### Matching a required ionisation energy within a set of films with (010) faces

Let us find, among 15 films with (010) faces, one whose ionisation energy is 5.49 eV within 0.10 eV. We calculate the candidates one by one with PBE in CP2K.

We start from the band gap of the candidates, which earlier calculations provide:

```
candidate        crystal structure                    film  band gap (eV)
AlGaIn2Sb4(010)                 Cm                  11.4 Å           0.59
SnO2(010)                     Pbcn                   5.8 Å           1.00
ZrHf2TiO8(010)                Cmm2                  10.2 Å           1.46
Ba2PdO3(010)                  Immm                   8.3 Å           0.18
ScGaIn2N4(010)                   –  9 Å, Ga at the surface           0.15
ScInN2(010)                      –  9 Å, Sc at the surface           1.35
Li2ZrO3(010)                  C2/c                   9.1 Å           3.05
Li2ScBiS4(010)                C2/m                   9.5 Å           1.16
Nb2Se3(010)                 P2_1/m                   5.2 Å           0.30
La2S2O(010)                   Pnma                   6.1 Å           2.14
Ga2S3(010)                      Cc                  13.1 Å           1.65
ZrHfO4(010)                   Cmmm                  13.8 Å           3.47
Ta2O5(010)                    Cmmm                  12.9 Å           0.96
TiSiO4(010)                   Cmmm                   6.4 Å           1.41
Pb6Se5S(010)                  C2/m                  19.7 Å           0.21
```

This trend holds for films with (010) faces in earlier results: a larger band gap mostly comes with a higher ionisation energy. It helps us decide which candidate to try.

We start with Nb2Se3(010), which gives 4.72 eV. Being below the target, the result points to a larger band gap. For Ta2O5(010) (band gap 0.96 eV), the calculation gave 5.51 eV. The result is close enough, so the search can stop here with this crystal.